Let us find, among 10 crystals that contain chlorine, one whose effective hole mass is 1.519 mₑ within 0.060 mₑ. We calculate the candidates one by one with PBEsol in Quantum ESPRESSO 7.5.

From earlier calculations we already know the band gap of every candidate:

```
candidate            band gap (eV)
Li4Cl3F (Pm-3m)               5.73
Li2TlBiCl6 (Fm-3m)            1.42
CsRbSn2Cl6 (P4/mmm)           0.54
K2BrCl (C2/m)                 4.57
Ag3BrCl2 (I4/mmm)             0.43
Li4ClF3 (Pm-3m)               7.40
Na4I3Cl (Pm-3m)               3.79
K2ICl (P4/mmm)                4.24
Cs2BrClO6 (Cm)                4.00
SrLa2P2Cl2 (Cc)               1.03
```

This trend holds for crystals that contain chlorine in earlier results: a larger band gap mostly comes with a larger effective hole mass. It helps us decide which candidate to try. We start with Na4I3Cl, which gives 0.803 mₑ. Since the result is too low, Li4Cl3F comes next. Its band gap of 5.73 eV is larger. The calculation gives 1.529 mₑ. So this crystal is the one we were looking for.